The aim here is to find the biaxial strain in the (10-10) plane at which the strain normal to the plane of Pr2O3 (P-3m1) reaches 1.31 %, within 0.20 %. This is done with calculations using MACE-MPA-0 in MACE. No settings other than -2, -1, +1 and +2 % can be used in the calculations.

The search starts at -2 %, where the result is 2.61 %. At this stage the value is too high. Since a crystal that is stretched in a plane usually gets thinner across it, the search moved to +1 %, and the calculation there gave -1.17 %. A linear estimate from the last two runs gives about -1.0 %. The next run is therefore made at -1 %, the nearest available setting, and gives 1.26 %. This meets the target of 1.31 % within the tolerance, and the search ends.